The task: find the biaxial strain in the (001) plane that gives ScN (rock salt) a volume per atom of 10.93 Å³, within 0.03 Å³. We use PBEsol in the unnamed plane-wave code. Only the settings -3.6, -2.4, -1.2 and 0 % are available for a run, and the search stays within them.

At 0 %, the first calculation yields 11.13 Å³. The current result is too high. Since stretching a crystal usually gives it more volume, the next run moves to -1.2 %, which gives 10.94 Å³. This lies within the tolerance, so the search stops after two runs.